At which biaxial strain in the (10-10) plane does SiSn3O8 (R-3) attain a volume per atom of 10.116 Å³, within 0.040 Å³? Rigid-ion Morse calculations in LAMMPS 22 Jul 2025 address this. The accessible settings are limited to -3, -1.5, 0, +1.5 and +3 %.

The first run, at 0 %, gives 10.281 Å³. Physical reasoning sets the next step: stretching a crystal usually gives it more volume. As the value is too high, the search continues at -3 % and obtains 9.930 Å³. Following a straight line through the latest pair of runs points to roughly -1.4 %. The calculation at -1.5 % returns 10.100 Å³. This value is within the tolerance, and the search stops here after three runs.